Pressure as a means of fixing the volume per atom of Si11Sn (C222)

Target: a volume per atom of 15.686 Å³ ± 0.080 Å³ for Si11Sn (C222). Parameter varied: pressure. Method: r2SCAN, GPAW 26.7.0. The protocol allows calculations at 0, 3, 6 and 12 GPa and at no intermediate or further settings.

Run 1, at 0 GPa, gives 16.359 Å³. At this stage the result is too high, and pressure lowers the volume per atom. Setting 3 GPa is therefore run next. It gives 15.905 Å³. Not far enough yet. The next setting, 6 GPa, lies further in the same direction and returns 15.513 Å³. At this point the search stops without success. The results for the adjacent settings 3 GPa and 6 GPa lie on either side of the target of 15.686 Å³, but neither is within the tolerance. Setting 6 GPa is the closer, with 15.513 Å³. Drawing a straight line between the two results gives about 4.7 GPa for the target.